# Finding the share of S replaced by Te at which NbWS4 (single layer) reaches the wanted lattice parameter a

For NbWS4 (single layer), the aim is to find the share of S replaced by Te at which the lattice parameter a becomes 3.44 Å, within 0.02 Å. This was done with MACE-MPA-0, using MACE 0.3.16. I should say that runs are possible at 0, 25, 50, 75 and 100 % and at nothing in between.

The first run was at 75 %, with a result of 3.50 Å.

This is above the target, but a single run doesn't show which way to move. A second run at 25 % gave 3.33 Å.

Going by a straight line through the last two points, the target should be reached near 57 %. The nearest available setting, 50 %, gave 3.44 Å.

With 3.44 Å at 50 %, the target is met. In all, this took three runs.